MnCoNiPt (Pmmm): locating a target density of states near the Fermi level as a function of biaxial strain in the (001) plane

The biaxial strain in the (001) plane at which the density of states near the Fermi level of MnCoNiPt (Pmmm) reaches 1.091 states/eV per atom, within 0.006 states/eV per atom, is determined from PBE calculations performed with GPAW. The search was confined to the discrete settings 0, +1.5, +3 and +4.5 %.

The first run, at 0 %, gives 1.246 states/eV per atom. The value from the first run at an extreme setting was found to be too high, which left settings on one side only. +1.5 % was taken next and gave 1.158 states/eV per atom. A linear estimate from the last two runs places the target near +2.6 %, so the closest available setting, +3 %, is used next and yields 1.109 states/eV per atom. Since the target has not yet been reached, the setting is moved further in the same direction to +4.5 %, where 1.093 states/eV per atom is obtained. The result falls within the tolerance, and the search was terminated at this point.